The aim was to find which of 10 crystals that contain tin had a mean nearest-neighbour distance of 1.832 Å, within 0.050 Å. The mean nearest-neighbour distance was calculated for one candidate at a time with LDA in SIESTA.

The mean atomic mass of every candidate was already known and is listed below.

| candidate | mean atomic mass (u) |
|---|---|
| SnSe (NiAs type) | 99 |
| SnSO (P-4m2) | 56 |
| AuSn4 (Ccce) | 134 |
| SnSiO4 (Pmn2_1) | 35 |
| Si7Sn (I-42m) | 39 |
| GeSnPb2 (P-4m2) | 151 |
| NbSiSnC (R3m) | 63 |
| SnPb4TeSe4 (R3m) | 139 |
| CdGe2SnO7 (C2) | 44 |
| GeSn8C7 (P3m1) | 69 |

The choice of the next candidate was guided by earlier results for crystals that contain tin: in these, a higher mean atomic mass was mostly found together with a larger mean nearest-neighbour distance. The first calculation, for GeSnPb2, gave a mean nearest-neighbour distance of 2.787 Å. The value exceeded the target, so the search moved to a lower mean atomic mass, taking SnSO (56 u). It gave 2.215 Å. Being too high, this pointed to a crystal with a lower mean atomic mass. The choice was SnSiO4, with 35 u, and it gave 1.854 Å. The search ended here, since this crystal was the one being looked for.